## Screening crystals that contain zinc for a set band gap

Candidate by candidate, PBEsol calculations in FLEUR test 10 crystals that contain zinc for a band gap within 0.08 eV of 1.13 eV. The structures come from an earlier relaxation with r2SCAN. Below, each candidate appears with its known mean atomic mass.

| candidate | mean atomic mass (u) |
|---|---|
| MgZnO2 (Cm) | 30.4 |
| Sr3ZnO (Pm-3m) | 68.8 |
| ZnN (zinc blende) | 39.7 |
| Zn3SiGe2N6 (C2/m) | 37.8 |
| Lu2Zn17 (R-3m) | 76.9 |
| TiZnF6 (R-3) | 28.4 |
| Sc4Zn2CuIr (R-3m) | 70.8 |
| ZnPb2O3 (C2/m) | 88.0 |
| MgZnO2 (C2/m) | 30.4 |
| ZnO (P4_2/mnm) | 40.7 |

For crystals that contain zinc, earlier results link the two properties in opposite directions: where the mean atomic mass is higher, the band gap is mostly smaller. That pattern steers the search.

ZnO goes first, with a band gap of 0.72 eV.

The result falls short. The next candidate, MgZnO2 (Cm), has a lower mean atomic mass of 30.4 u and yields 1.80 eV.

A linear estimate places the target at a mean atomic mass of about 36.8 u. The candidate nearest to that is Zn3SiGe2N6, at 37.8 u, and it gives 1.10 eV.

This is the crystal the search is after, found after three runs.